Strain along [010] under uniaxial stress as a handle on the density of HfO2 (Pca2_1)

So, for HfO2 (Pca2_1), we're looking for the strain along [010] under uniaxial stress where the density comes out at 10.61 g/cm³, within 0.01 g/cm³. Each run is a rev-vdW-DF2 calculation in CP2K. Before guessing, remember that the setting can only be -1.6, -0.8, 0, +0.8 and +1.6 %, because those are the runs we are able to do.

We start at -1.6 % and get 10.74 g/cm³. So far the result is too high. We know that stretching a crystal usually lowers its density. That points us to 0 %, which comes out at 10.65 g/cm³. If the change were linear, the target would be at about +0.71 %. Nearest to that is +0.8 %, and the run there gives 10.61 g/cm³. So we are within the tolerance of the target and can stop here.